The question here is at which biaxial strain in its plane the mean nearest-neighbour distance of GaInSeS (single layer) reaches 2.420 Å, within 0.001 Å. It is answered with PET-OMAD-S calculations in UPET. For this question the available runs cover -0.75, 0, +0.75 and +1.5 % only.

The opening run is made at 0 % and comes out at 2.422 Å.

Given that stretching a crystal usually moves its atoms apart, a result that is too high calls for a move toward -0.75 %. The run there gives 2.420 Å. This meets the target of 2.420 Å within the tolerance, and the search is complete.